Question: which of 10 crystals that contain niobium has a Debye temperature of 305 K, within 8 K? Debye temperature was calculated one candidate at a time with PET-OMat-S in UPET 0.3.1.

For reference, here is the mean nearest-neighbour distance of every candidate, taken from earlier calculations:

```
candidate     structure  mean nearest-neighbour distance (Å)
Hf2NbCN2           P3m1                                2.233
Nb3CrC2              Cm                                2.102
Nb2MnGe            Ama2                                2.552
TaNb2MoAs8           Pm                                2.621
Nb3Sb             Pm-3n                                2.738
Nb2W3C2N3            Pm                                2.207
TaNb2       cubic Laves                                2.873
Nb3CN               R3m                                2.194
Ta2Nb2C3         I4/mmm                                2.184
Ta3NbSi4           Pmmm                                2.577
```

For crystals that contain niobium, previous results show a trend: larger mean nearest-neighbour distance, mostly lower Debye temperature. The choice of candidates follows it. First candidate: TaNb2, with a Debye temperature of 231 K. Below target, so the next candidate has a smaller mean nearest-neighbour distance: Nb3Sb at 2.738 Å. It gives 307 K. That is close enough to 305 K to be within the tolerance, so this crystal is the one sought.